Step by step: choosing the biaxial strain in the (001) plane for a wanted in-plane stress in SiGe2C (P-4m2)

Our goal was an in-plane stress of -7.4 GPa, within 0.7 GPa, for SiGe2C (P-4m2). The question was which biaxial strain in the (001) plane gave this, and we found out by calculation with r2SCAN in VASP 6.6.1. We restricted ourselves to -3, -1.5, +1.5 and +3 %, because no calculations could be carried out at any other setting.

Our first run was at +1.5 %. It gave 3.1 GPa. At this point the value was too high. We knew that more stretching needs more tensile stress, so we chose -3 % as the next setting, on the side that this pointed to. It gave -7.4 GPa. That was close enough, and the search ended here.